# Finding the strain along [11-20] under uniaxial stress that gives PtSn (NiAs type) a chosen uniaxial stress

For PtSn (NiAs type), the task is to locate the strain along [11-20] under uniaxial stress that gives a uniaxial stress of 0.9 GPa, with a tolerance of 0.1 GPa. The runs are done with PBE in the unnamed code. It is worth keeping in mind that the runs are limited to a fixed set of settings, namely -2, -1, +1 and +2 %.

We start at +2 % and obtain 1.2 GPa. As more stretching needs more tensile stress, and the present value is too high, the search moves towards +1 %. With this setting we obtain 0.5 GPa. Since +1 % and +2 % are adjacent settings and the target of 0.9 GPa lies between their results, the search cannot be refined any further. Neither result is within the tolerance. We report +2 % as the closer one, with 1.2 GPa. Drawing a straight line between the two results, the target would be reached at about +1.6 %.